Using MACE-MPA-0 in MACE 0.3.16, I look for the biaxial strain in the (001) plane at which the volume per atom of GeO2 (rutile) equals 9.946 Å³, within 0.030 Å³. You can choose among -1.5, 0, +1.5 and +3 %, since these are the settings at which runs can be done.

At 0 %, the first result is 9.728 Å³. The current result is too low. I use the fact that stretching a crystal usually gives it more volume to choose the side, and run +3 %. The result is 10.151 Å³.

I fit a straight line to the last two runs and read off about +1.5 %. The run at +1.5 %, the nearest available setting, gives 9.935 Å³. This is within the tolerance of the target, so I stop here after three runs.